## Finding the biaxial strain in the (100) plane that gives Al2Ni (C2/m) a chosen strain normal to the plane

The question is what biaxial strain in the (100) plane brings the strain normal to the plane of Al2Ni (C2/m) to 0.54 %, give or take 0.10 %. It is settled by PBEsol calculations in GPAW. Runs are possible only at -1.5, -0.75, +0.75 and +1.5 %.

A first run is made at −1.5 %. It gives 1.28 %. The value so far is too high. Since a crystal that is stretched in a plane usually gets thinner across it, the next setting is −0.75 %, on the side this points to. It gives 0.57 %. The result is within the tolerance. The search is complete after two runs.